For FeCuP (P-62m), the pressure is sought at which the lattice parameter c comes to 3.37 Å, with a tolerance of 0.01 Å. Each run uses MACE-MPA-0 as implemented in MACE. The available runs are restricted to the settings 0, 2, 4 and 6 GPa.

At 4 GPa, the first run yields 3.39 Å. The last value was too high. Because pressure usually shortens the lattice parameters, the search continued at 6 GPa, where the value is 3.37 Å. This lies within the tolerance, and the search is complete after two runs.